The task here is to find the pressure at which InBN2 (R3) has a volume per atom of 11.090 Å³, allowing 0.060 Å³ either way. The calculations use r2SCAN+D3(BJ) in VASP. For this question, I am limited to 0, 2.5, 5 and 10 GPa.

My first run is at 0 GPa. The result is 12.233 Å³.

My result is too high at this point. Since pressure lowers the volume per atom, the next setting should be 2.5 GPa. It gives 11.859 Å³.

If I draw a straight line through the last two results, it meets the target near 7.6 GPa. I run the closest available setting, 10 GPa, and obtain 11.103 Å³.

That meets the tolerance, and the search is complete.